Search for the strain along [1-100] under uniaxial stress at which CaSi2 (R-3m) reaches a set uniaxial stress

I want to find the strain along [1-100] under uniaxial stress at which CaSi2 (R-3m) has a uniaxial stress of -2.20 GPa, within 0.30 GPa. For this, I run PBEsol calculations in Quantum ESPRESSO 7.5. I can run the calculations only at the following settings: -2.4, -1.2, +1.2 and +2.4 %.

My first calculation is at -1.2 %, with a result of -1.38 GPa. The last run left the value too high. Given that more stretching needs more tensile stress, the next setting should be -2.4 %. With it I get -2.80 GPa. Between -2.4 % and -1.2 % there is no further setting to try, and the target of -2.20 GPa falls between their results. Neither is within the tolerance. Closest: -2.4 %, giving -2.80 GPa. Linear estimate for the target: about -1.9 %.